Which of the crystals of space group Immm has the density of states near the Fermi level we want?

The task is to find, among 8 crystals of space group Immm, a crystal whose density of states near the Fermi level is 0.577 states/eV per atom within 0.020 states/eV per atom. I run PBEsol in Quantum ESPRESSO for one candidate after another. For the structures themselves I relied on a prior relaxation with PBE.

I list the known mean atomic mass for each candidate here.

| candidate | mean atomic mass (u) |
|---|---|
| ZrNb2N3 | 53 |
| Al2Ni | 38 |
| PtRu2 | 132 |
| Zr2NbO6 | 41 |
| HfTi2CN2 | 52 |
| Al2Cu | 39 |
| Nb2MoN3 | 54 |
| RhRu2 | 102 |

For crystals of space group Immm, a higher mean atomic mass has mostly gone with a higher density of states near the Fermi level in earlier results, and this guides my choice. I start with Al2Ni. The calculation gives 0.266 states/eV per atom. I need a higher value, so I go to a crystal with a higher mean atomic mass. For Nb2MoN3, with 54 u, I get 0.580 states/eV per atom. This is the crystal I was looking for, so the search ends after two runs.